Finding the strain along [001] under uniaxial stress that gives TiSi (Pnma) a target volume per atom

Calculations with r2SCAN in the unnamed code are used to find out at which strain along [001] under uniaxial stress the volume per atom of TiSi (Pnma) equals 14.777 Å³, to within 0.020 Å³. No run can be made at settings other than 0, +1, +2 and +3 %.

A first run is made at 0 %. It gives 14.739 Å³. The current result is too low. Since stretching a crystal usually gives it more volume, the next setting is chosen on the side that corrects this, which is +2 %. It gives 14.909 Å³.

With the target between the values found at 0 % and +2 %, the search continues at +1 %, in between. The result is 14.823 Å³. No available setting meets the tolerance. The neighbouring settings 0 % and +1 % give results on either side of 14.777 Å³, and of the two, 0 % comes closest with 14.739 Å³. Interpolating linearly between them places the target near +0.5 %.